# Matching a wanted effective hole mass within crystals that contain scandium

Which of these 14 crystals that contain scandium has an effective hole mass of 0.66 mₑ, within 0.05 mₑ? The effective hole mass is calculated for one candidate at a time with PBEsol in CP2K. Relaxation of the structures was done separately, with PBE.

For reference, the table below gives the band gap of the candidates, taken from earlier calculations.

| candidate | structure | band gap (eV) |
|---|---|---|
| YSc2InN4 | R3m | 0.7 |
| Y2Sc3AlN6 | C2 | 0.4 |
| ScZrTiTaO8 | I-4 | 2.7 |
| LaYSc2O6 | R32 | 3.9 |
| YSc2AlN4 | I-4m2 | 0.3 |
| ScInSi2O7 | C2 | 3.3 |
| LaScO3 | P3m1 | 3.4 |
| LaSc2AlO6 | R32 | 3.4 |
| YSc2GaN4 | R3m | 0.5 |
| ScAlGa2N4 | P-42m | 2.3 |
| Sc2Al3BN6 | P3m1 | 2.2 |
| ScTi2TaO8 | I-4 | 2.8 |
| ScAlBi2O6 | P4/mmm | 0.6 |
| ScZr2TaO8 | I-4 | 3.6 |

The choice is guided by earlier results for crystals that contain scandium. There, crystals with a larger band gap mostly had a larger effective hole mass.

Candidate one is ScAlBi2O6, which gives 1.56 mₑ.

That is too high, so next is a crystal with a smaller band gap. This is YSc2AlN4, at 0.3 eV, and it gives 0.32 mₑ.

Drawing a straight line through the last two results, the target should lie near a band gap of 0.4 eV. The closest remaining candidate is Y2Sc3AlN6 (0.4 eV), which gave 0.68 mₑ.

This is the one. No further candidates are needed.